Using PBE in the unnamed plane-wave code, I searched for the strain along [100] under uniaxial stress at which Na2CaIN (P4/mmm) has a uniaxial stress of 1.09 GPa, within 0.10 GPa. As for the grid, it covers -3, -1.5, +1.5 and +3 % and nothing in between, since no other settings could be run.

Starting at -1.5 %, the result is -0.69 GPa. Here the physics helps: more stretching needs more tensile stress. With the current value too low, the search moves to +3 %, giving 1.16 GPa. That is within tolerance of the target, so the search stops here.